**A target longitudinal speed of sound among crystals that contain germanium**

This search looks for a crystal with a longitudinal speed of sound of 5.46 km/s, within 0.09 km/s, among 12 crystals that contain germanium. The longitudinal speed of sound is calculated with r2SCAN in GPAW, one candidate at a time.

The mean atomic mass of every candidate is already known and is listed below.

| candidate | mean atomic mass (u) |
|---|---|
| LiInGe (half-Heusler) | 65 |
| MgGeP2 (I-42d) | 40 |
| Si5Ge3 (P-43m) | 45 |
| Be2Ge (antifluorite) | 30 |
| ZnGeAs2 (P-4m2) | 72 |
| CdGeAs2 (I-42d) | 84 |
| Ga2GeSe (I-42d) | 73 |
| WGe (WC type) | 128 |
| BeCdGe2As4 (I-4) | 71 |
| Cd2Ge2AsP3 (C2) | 67 |
| SiGe7 (P-43m) | 67 |
| CaMgGe (half-Heusler) | 46 |

For crystals that contain germanium, earlier results show a trend. Where the mean atomic mass is higher, the longitudinal speed of sound is mostly lower. The choice of candidates follows this trend. The first calculation is for CdGeAs2. The longitudinal speed of sound is 4.33 km/s. The value falls short of the target. A crystal with a lower mean atomic mass is chosen next: CaMgGe, at 46 u. It gives 5.46 km/s. The target of 5.46 km/s is met by this crystal. The search stops after two runs.